## The surface energy across films that contain niobium and the crystal closest to a target

Which of these 13 films that contain niobium has a surface energy of 1.2 J/m², within 0.1 J/m²? We calculate the surface energy one candidate at a time with PBE in VASP.

The table shows the mean nearest-neighbour distance of every candidate, taken from earlier calculations.

```
candidate      crystal structure    film  mean nearest-neighbour distance (Å)
NbWMo(100)                  Fmm2   6.4 Å                                 2.60
Nb2WCN2(010)                Amm2   8.9 Å                                 2.16
NbAlCo2(110)              P4/mmm   7.9 Å                                 2.50
Nb2AsP(010)                 Imm2   8.6 Å                                 2.53
NbVO4(100)                 I-4m2   5.8 Å                                 1.89
TaNbSi2(010)                Amm2   9.8 Å                                 2.60
NbW(010)                    Cmmm  20.5 Å                                 2.77
LuNbO4(001)                 P2/c  10.5 Å                                 1.94
NbSiC2(11-20)                R3m   4.8 Å                                 1.89
Nb3CN2(010)                 Immm   4.4 Å                                 2.15
NbVP2(010)                  Imm2   6.6 Å                                 2.43
NbIrGe(001)                 Pnma  11.2 Å                                 2.55
Ta2NbSi6(001)               C222   6.6 Å                                 2.61
```

For films that contain niobium, earlier results point to a pattern: when the mean nearest-neighbour distance is larger, the surface energy is mostly higher as well. We choose candidates with that in mind.

First up is NbVO4(100), which gives 0.7 J/m². Too low. We move to a larger mean nearest-neighbour distance and take Nb3CN2(010), with 2.15 Å, which gives 1.2 J/m². This is the crystal we were after, found after two runs.